The question was which of 12 crystals that contain thallium came to a longitudinal speed of sound of 3.31 km/s, within 0.09 km/s. Candidates were calculated one after the other with MACE-MPA-0 in MACE.

The volume per atom of each candidate was already known from earlier calculations:

| candidate | volume per atom (Å³) |
|---|---|
| TlCd3 (R-3m) | 25.512 |
| GdTlTeSe (R3m) | 33.168 |
| Tl3AsSe2S (Cm) | 31.163 |
| YTl3 (Cu3Au type) | 27.282 |
| InTlP2 (R3m) | 27.272 |
| Ca2LiTl (Heusler) | 28.890 |
| TlAgSe2 (P3m1) | 30.278 |
| Mn2GaTlNi4 (R-3m) | 13.473 |
| GdZnTl (P6_3/mmc) | 23.484 |
| TaNbTl6Se8 (P-43m) | 31.127 |
| GaTlCu2S4 (I-42m) | 20.953 |
| VTl3SeS3 (R3m) | 27.919 |

Earlier results for crystals that contain thallium showed that those with a larger volume per atom mostly had a lower longitudinal speed of sound. This guided the choice of candidates.

First candidate: VTl3SeS3. Its longitudinal speed of sound came out as 2.52 km/s. Too low, so a crystal with a smaller volume per atom was taken next: GdZnTl (volume per atom 23.484 Å³). It gave 3.27 km/s. The value fell within the tolerance, so the search ended with this crystal.